**Searching crystals that contain tin for a chosen bulk modulus**

Among 10 crystals that contain tin, we looked for one with a bulk modulus of 75.79 GPa, allowing 3.00 GPa, and evaluated the candidates one by one with PBEsol in SIESTA.

The table below lists the mean nearest-neighbour distance of each candidate, as known from earlier calculations.

```
candidate              mean nearest-neighbour distance (Å)
LuAuSn (half-Heusler)                                2.841
KSn2 (cubic Laves)                                   3.384
ZrSn3S8 (R-3m)                                       2.579
InRuSn4 (I4/mcm)                                     2.892
Cs4SnS4 (P-43m)                                      2.905
ZnSnTe2 (R-3m)                                       2.956
LaSn3 (Cu3Au type)                                   3.369
ZnCdSn2O4 (P4/mmm)                                   2.388
Na2SnO3 (Cmcm)                                       2.090
La3SnO (Pm-3m)                                       2.716
```

In earlier results for crystals that contain tin, the bulk modulus was mostly lower where the mean nearest-neighbour distance was larger. The search uses this as a guide.

1. For LuAuSn, the first candidate, the bulk modulus is 98.77 GPa.
2. This is too high, so we turned to a crystal with a larger mean nearest-neighbour distance: ZnSnTe2, whose mean nearest-neighbour distance is 2.956 Å, gives 53.52 GPa.
3. The last two results, taken on a straight line, call for a mean nearest-neighbour distance near 2.899 Å, and the best match remaining, Cs4SnS4 with 2.905 Å, gives 15.46 GPa.
4. Against the rule of thumb, Cs4SnS4 took the value further from the target, which shows that the mean nearest-neighbour distance alone does not decide the outcome. The search went on. Since the result is too low, we chose InRuSn4, whose mean nearest-neighbour distance is smaller at 2.892 Å, and obtained 76.18 GPa.

The target, 75.79 GPa, is thus matched within the tolerance, and the search ends with this crystal after four runs.